## Matching a target density among crystals that contain beryllium

The aim is to find, among 9 crystals that contain beryllium, one whose density is 4.13 g/cm³ within 0.20 g/cm³. Candidates are done one at a time, with PBE in the unnamed plane-wave code. Known beforehand is the mean atomic mass of every candidate:

| candidate | structure | mean atomic mass (u) |
|---|---|---|
| Be5Te | P3 | 28.8 |
| BeMo | CsCl type | 52.5 |
| Be2CdS | Fmmm | 40.6 |
| BeS | P4_2/ncm | 20.5 |
| ZnBe5Se6 | P31m | 48.7 |
| BeBi3 | Cu3Au type | 159.0 |
| CsBe | CsCl type | 71.0 |
| ZnBe2Te5 | I4/m | 90.2 |
| ZnBe3Se | P3m1 | 34.3 |

In crystals that contain beryllium, mean atomic mass and density mostly rise together, according to earlier results. So a higher mean atomic mass points to a higher density. This guides the choice.

The first calculation, for BeMo, gives 7.26 g/cm³.

The result lies above the target. Next is Be5Te, with a lower mean atomic mass of 28.8 u. It gives 2.95 g/cm³.

A linear estimate from the last two results gives a mean atomic mass of about 35.3 u. The nearest remaining candidate is ZnBe3Se, with 34.3 u. Its result is 4.09 g/cm³.

This is the crystal that was sought. The search ends.